# Finding the pressure at which Ni2Pd7Sn2Sb (P-3m1) reaches a given mean nearest-neighbour distance

We want to find the pressure that brings the mean nearest-neighbour distance of Ni2Pd7Sn2Sb (P-3m1) to 2.683 Å, with a tolerance of 0.003 Å, using r2SCAN calculations in VASP. The setting cannot be varied freely here, because results can be obtained at 0, 4, 8 and 12 GPa and at no other values.

Starting at 4 GPa, we find 2.665 Å.

At this stage the value is too low. It is known that pressure usually brings the atoms closer together, and so the setting 0 GPa should bring the value closer to the target. The run gives 2.683 Å. Since this is close enough to the target of 2.683 Å, no further runs are needed.